A screen of crystals of four elements for a given volume per atom

Here we have 9 crystals of four elements. We want one whose volume per atom is 17.4 Å³, give or take 0.8 Å³. The runs use r2SCAN in VASP, one candidate at a time. Each candidate's mean atomic mass is known in advance. It is listed below.

```
candidate,mean atomic mass (u)
K2InAgBr6 (Fm-3m),78
ZrHfPb2O6 (P4mm),78
CsLuC2O6 (C2/c),43
Ti3CrAlN5 (Cm),29
HgSn2Pb2Te5 (P4mm),149
Al2In2AsN3 (Pm),50
Zr2Hf2C3N (R-3m),74
InCuAg2Au (R3m),118
SiGeSn2O8 (I-4m2),39
```

The mean atomic mass helps us here. In earlier results for crystals of four elements, crystals with a higher mean atomic mass mostly also had a larger volume per atom.

Our first choice is ZrHfPb2O6. The calculated volume per atom is 14.4 Å³. The result is too low. A crystal with a higher mean atomic mass should help. We choose InCuAg2Au, at 118 u, and get 17.5 Å³. This crystal meets the target of 17.4 Å³. The search ends after two runs.